Search over strain along [100] under uniaxial stress for a target transverse strain in Mg3HgTe3S (Pmm2)

To find the strain along [100] under uniaxial stress at which the transverse strain of Mg3HgTe3S (Pmm2) comes to 0.36 % within 0.03 %, we ran PBEsol calculations in the unnamed code. The possible settings were -1, -0.5, +0.5 and +1 %, and runs were restricted to these.

A first run was made at +1 % and gave -0.35 %. Because a crystal that is stretched in one direction usually shrinks across it and the last result was too low, the next setting followed directly: -0.5 %. Its run gave 0.17 %.

Drawing a straight line through the last two results put the target near -1.05 %. The closest setting we could use was -1 %. It gave 0.34 %. That result met the target of 0.36 %, and no further runs were made.

All runs described above are listed below in the order in which they were made.

```
strain (%)  transverse strain (%)
1                           -0.35
-0.5                         0.17
-1                           0.34
```